**Biaxial strain in the (010) plane needed to reach a target strain normal to the plane in NbW2Mo3 (C2/m)**

At which biaxial strain in the (010) plane does the strain normal to the plane of NbW2Mo3 (C2/m) reach 0.738 %, within 0.100 %? This is answered here by calculations with r2SCAN in VASP 6.6.1. For this question, results exist at -1.6, -0.8, +0.8 and +1.6 % only.

The search starts at +0.8 %, and the value there is −0.776 %.

Because a crystal that is stretched in a plane usually gets thinner across it, a result that is too low tells us which side to search on. The next run uses −0.8 % and gives 0.701 %.

The value of 0.701 % at −0.8 % meets the target of 0.738 %, so the search is complete after two runs.